### Search for a target work function among films with (010) faces

Target: a work function of 4.345 eV (tolerance 0.040 eV) among 12 films with (010) faces. I run PBE in GPAW on one candidate after another.

I collect the mean nearest-neighbour distance of each candidate from earlier calculations in the table below.

```
candidate,crystal structure,film,mean nearest-neighbour distance (Å)
Ca2GeSn(010),Amm2,9.4 Å,2.9216
W2Si3Ge(010),Amm2,6.9 Å,2.5462
FeNi(010),P4/mmm,3.6 Å,2.4029
Ta2WMoSi8(010),Cmm2,12.0 Å,2.5634
SrGa2In2(010),Imm2,9.8 Å,2.9018
Ni2SiGe(010),Pmn2_1,10.8 Å,2.3304
HfPdSi(010),Pnma,7.8 Å,2.5422
AlAu(010),P2_1/m,7.0 Å,2.5515
AuPtSn8(010),C222,17.6 Å,2.8187
TiVCo2Si2(010),P2_1/m,3.6 Å,2.2986
TiGe2(010),Fddd,13.0 Å,2.6263
CoWP(010),Pnma,5.6 Å,2.2832
```

Among films with (010) faces, a larger mean nearest-neighbour distance has mostly gone with a smaller work function in earlier results, so I let the mean nearest-neighbour distance guide my choice.

The first crystal I calculate is Ta2WMoSi8(010), with a work function of 4.295 eV. Too low. I switch to a smaller mean nearest-neighbour distance, choosing W2Si3Ge(010) at 2.5462 Å: 4.364 eV. This is the crystal sought. Search finished after two runs.